The task was to find a crystal with a Debye temperature of 289.8 K, within 20.0 K, among 13 crystals of space group Pmm2 that contain tin. Calculations used MACE-MPA-0 in MACE, one crystal after another. Each candidate had a mean nearest-neighbour distance from previous calculations. These values are listed below.

```
candidate       mean nearest-neighbour distance (Å)
TiSi2Ge4SnO16                                  1.85
AlGe2Sn                                        2.75
NiCu5Sn2                                       2.63
Ni2AgSn                                        2.68
Zn2Cd2GeSnO8                                   2.02
Hf3Si2Ge2SnO16                                 1.88
Cu12Sn3Sb                                      2.63
Si2Ge3Sn2C                                     2.24
Ni2CuSn                                        2.61
AlAg6Sn                                        2.89
Cu2AgSn                                        2.76
ZnSnSbP                                        2.53
Cu6Ag6Sn3Sb                                    2.79
```

For crystals of space group Pmm2 that contain tin, earlier data linked mean nearest-neighbour distance and Debye temperature. A larger mean nearest-neighbour distance mostly came with a lower Debye temperature. That guided which candidate we tried.

The first candidate was Cu2AgSn. Its Debye temperature came out as 220.3 K. Below the target. A crystal with a smaller mean nearest-neighbour distance was needed. We took Ni2CuSn (2.61 Å), which gave 323.4 K. The linear estimate gave a mean nearest-neighbour distance of about 2.66 Å. Ni2AgSn, at 2.68 Å, was the nearest candidate left. Its result was 252.4 K. Too low. The next candidate needed a smaller mean nearest-neighbour distance. NiCu5Sn2 had 2.63 Å and gave 289.8 K. The crystal matched the target. We stopped here.